For Si3GeO8 (C2/m), the aim is an in-plane stress of 3.01 GPa, within 0.60 GPa. The biaxial strain in the (100) plane is varied, and each setting is calculated with rigid-ion Morse in LAMMPS. Calculations are available only at -1, -0.5, +0.5 and +1 %.

At +1 %, the first calculation gives 5.78 GPa. So far the value is too high. The relevant fact is that more stretching needs more tensile stress. Accordingly, -0.5 % is tried next. Its result is -3.05 GPa. The last two runs define a straight line that meets the target at roughly +0.53 %. The setting +0.5 % lies closest to this. It gives 2.93 GPa. This result is within the tolerance. No further run is needed.